### Crystals that contain oxygen: locating a target effective electron mass

The target is an effective electron mass of 0.47 mₑ, within 0.03 mₑ, among 11 crystals that contain oxygen. Each candidate is calculated in turn with PBEsol+D3, using SIESTA 5.4.2.

From earlier calculations, the band gap of every candidate is already known:

| candidate | band gap (eV) |
|---|---|
| BaSrO4 (Cmmm) | 2.43 |
| CaCdC2O6 (R-3) | 3.62 |
| CaSn2O5 (C2/c) | 1.59 |
| Mg2Zn3O5 (R3m) | 1.47 |
| SrBiIO2 (Cmcm) | 2.64 |
| Cs2PbO3 (Cmc2_1) | 1.51 |
| ZnIn2SnO6 (R3) | 1.02 |
| CO2 (C2/c) | 6.71 |
| CaPb2O5 (C2/c) | 0.39 |
| KLaSn2O6 (I-42m) | 1.38 |
| Zn4S3O (Cm) | 0.84 |

In earlier results for crystals that contain oxygen, crystals whose band gap is larger mostly had a larger effective electron mass. The search follows this rule within the family.

A first calculation, for Zn4S3O, yields 0.18 mₑ.

The value is below the target. A candidate with a larger band gap, SrBiIO2 at 2.64 eV, gives 0.53 mₑ.

The last two points, taken on a straight line, suggest a band gap of about 2.33 eV. The best remaining match is BaSrO4, with 2.43 eV, and its result is 0.56 mₑ.

With BaSrO4, the result moves the wrong way, which shows that band gap alone does not decide the outcome. Since the result exceeds the target, Cs2PbO3 follows, its band gap being smaller at 1.51 eV. The result is 0.46 mₑ.

This crystal matches the target of 0.47 mₑ and is the one that was looked for. The search ends after four runs.